The question: which of 9 crystals that contain tungsten has a formation energy of −2.3613 eV/atom, within 0.1000 eV/atom? The formation energy is calculated with PBE in GPAW 26.7.0, for one candidate at a time.

From earlier calculations we have the volume per atom of all candidates. The table lists them.

```
candidate,volume per atom (Å³)
NbWO4 (Cmmm),11.58
NbWSiC (P4/mmm),13.67
KLaMgWO6 (F-43m),12.64
RhW (CsCl type),15.39
Al5CuWMo (P4/mmm),14.81
NbW7 (C2/m),16.31
HfWO4 (P4/mmm),10.51
ZrW3Si7Ge (I4mm),14.55
HfWS8 (P422),19.31
```

Earlier work on crystals that contain tungsten helps here. In those crystals, the formation energy mostly rises as the volume per atom rises. So we pick candidates accordingly.

Start with NbWSiC. The calculated formation energy is 0.3722 eV/atom. A smaller volume per atom should bring the value down. So we try HfWO4, at 10.51 Å³. The result is −2.3484 eV/atom. That matches −2.3613 eV/atom. The search ends after two runs.